Volume per atom of Ni3Pt (R-3m) as a function of biaxial strain in the (0001) plane

We search for the biaxial strain in the (0001) plane that brings the volume per atom of Ni3Pt (R-3m) to 11.536 Å³ within 0.020 Å³, using PBEsol in SIESTA 5.4.2. The setup permits calculations at -2.25, -1.5, -0.75 and 0 % and at no other settings.

A first calculation at 0 % returns 11.882 Å³.

The current result is too high, and stretching a crystal usually gives it more volume. The search therefore tries −1.5 % next and obtains 11.654 Å³.

A linear estimate from the last two results points to roughly −2.28 %, so the next run goes to −2.25 %, the closest available setting, and returns 11.541 Å³.

That meets the target of 11.536 Å³ within the tolerance, and the search stops.